Among 16 crystals that contain germanium, a density of 5.09 g/cm³, within 0.30 g/cm³, is sought. Each candidate is calculated in turn with PET-MAD-S 1.6 in UPET. For all candidates the mean atomic mass is known and listed below.

| candidate | mean atomic mass (u) |
|---|---|
| Zn4Si2GeSnN8 (P1) | 38.8 |
| Ge2SiN4 (R3m) | 32.8 |
| LiIn2Ge (Heusler) | 77.3 |
| SiGe2 (Pm) | 57.8 |
| Hg2Ge (antifluorite) | 157.9 |
| Ti2Si3Ge (C2) | 42.1 |
| ZrGeO4 (I4_1/a) | 38.0 |
| SiGe2Sn (Pm) | 73.0 |
| ZnAg2GeH8 (P3m1) | 30.2 |
| GeTe (R3m) | 100.1 |
| CaGe2 (P6_3mc) | 61.8 |
| Hf4PdPt3Ge4 (P-43m) | 141.3 |
| CsRbGe2Cl6 (Pm) | 57.6 |
| GeSn4Te4Se (I4mm) | 113.7 |
| Si5Ge (Pmma) | 35.5 |
| YCd2Ge2 (P-3m1) | 91.8 |

Earlier results for crystals that contain germanium show that a higher mean atomic mass mostly goes with a higher density. This guides the choice of candidates.

The search starts with Hf4PdPt3Ge4, which gives 12.31 g/cm³.

Too high. Next is a crystal with a lower mean atomic mass: ZnAg2GeH8, at 30.2 u. It gives 3.67 g/cm³.

The last two results, joined by a straight line, suggest a mean atomic mass of about 48.5 u. The nearest candidate still available is Ti2Si3Ge at 42.1 u. It gives 4.88 g/cm³.

The result is within the tolerance. This crystal is the one sought, found after three runs.